The question was at which pressure the volume per atom of Nb (bcc) would reach 16.9 Å³, within 0.1 Å³. Calculations with PET-OMAD-S in UPET were used to answer it. Calculations could be performed at 0, 1.5, 3 and 6 GPa, and at these settings alone.

A first run was made at 0 GPa. It gave 17.5 Å³. So far the result had been too high. It is known that pressure lowers the volume per atom. The search therefore moved to 1.5 GPa, and this gave 17.4 Å³. The change had been in the right direction but too small. A run further on, at 3 GPa, gave 17.2 Å³. A linear estimate from the last two runs placed the target near 5.3 GPa. The run was made at the nearest available setting, 6 GPa, and gave 16.9 Å³. The result was therefore close enough to the target of 16.9 Å³, and no further runs were made.